Search over biaxial strain in the (0001) plane for a chosen volume per atom of ZnCr4SiC2 (P-6m2)

For ZnCr4SiC2 (P-6m2), the biaxial strain in the (0001) plane is sought at which the volume per atom comes to 10.513 Å³ (within 0.020 Å³). Calculations with PBEsol in GPAW were used for this. Calculations can be carried out at -1.6, -0.8, 0, +0.8 and +1.6 % only.

A first calculation was made at −0.8 %, giving 10.409 Å³. The value so far is too low. Since stretching a crystal usually gives it more volume, the next run uses +0.8 %, which gives 10.609 Å³. A linear estimate from the last two runs puts the target at about +0.03 %. The closest setting available, 0 %, was used and gives 10.509 Å³. The target of 10.513 Å³ is thus met within tolerance, and the search stops here.